For 12 crystals that contain germanium, the task is to find one whose mean nearest-neighbour distance equals 1.80 Å within 0.02 Å, by calculating the mean nearest-neighbour distance of single candidates in SevenNet 0.13.0 with SevenNet-l3i5+D3(BJ). Known values of the mean atomic mass for all candidates are given in the following table.

| candidate | structure | mean atomic mass (u) |
|---|---|---|
| ZrGeO4 | Cmmm | 37.98 |
| Si3Ge2SnN8 | Pm | 32.88 |
| ZrTiGe2O8 | P-42m | 34.36 |
| Ge3N4 | Fd-3m | 39.13 |
| Ga4GeO8 | C2/m | 36.89 |
| Si2GeSnO8 | Imm2 | 31.29 |
| Ge3As4 | I-43d | 73.94 |
| GeO2 | I4_1/amd | 34.88 |
| SiGe2SnO8 | Immm | 35.00 |
| SiGeO4 | F-43m | 27.45 |
| Zr6TiGeO16 | C2 | 38.49 |
| CoGe | P2_13 | 65.78 |

Among crystals that contain germanium, a higher mean atomic mass has mostly been found together with a larger mean nearest-neighbour distance in earlier results, and the search is guided accordingly.

1. ZrGeO4 was calculated first and yielded 1.95 Å.
2. As the last result is too high, SiGeO4, with a lower mean atomic mass (27.45 u), was calculated next and gave 1.63 Å.
3. Joining the last two results by a straight line, the target corresponds to a mean atomic mass of approximately 33.04 u. The calculation for Si3Ge2SnN8, the nearest remaining candidate at 32.88 u, gave 1.79 Å.

This is within the tolerance of the target, so this crystal is the one sought, and the search was ended after three runs.